The aim is to find, among 12 crystals with the zinc-blende structure, one with a density of 13.03 g/cm³, to within 0.30 g/cm³. Candidates are calculated one after another with HSE06, using VASP.

For every candidate the mean atomic mass is known in advance. It is given in the table below.

```
candidate  mean atomic mass (u)
AlAs                         51
PbTe                        167
RbCl                         60
MgO                          20
AgCl                         72
MgS                          28
AuW                         190
CdTe                        120
LiH                           4
PtSe                        137
MgSe                         52
SiC                          20
```

To choose among the candidates, we use what earlier results show for crystals with the zinc-blende structure: a higher mean atomic mass mostly comes with a higher density.

We start with MgO. Its density comes out as 2.82 g/cm³. Below the target. Next is AuW, with a mean atomic mass of 190 u, which is higher. The calculation gives 13.21 g/cm³. This crystal is the one that was looked for, so the search stops here.